The task is to find the strain along [11-20] under uniaxial stress at which ZnS (wurtzite) has a volume per atom of 19.375 Å³, within 0.010 Å³. The calculations are carried out with SevenNet-0+D3(BJ) in SevenNet 0.13.0. The runs are restricted to -3, -2, -1 and 0 %, and no other settings can be used.

A first run at 0 % yields 19.525 Å³. At this stage the value is too high. We know that stretching a crystal usually gives it more volume, so we move to -2 % and obtain 19.377 Å³. That is within the tolerance, so the search finishes after two runs.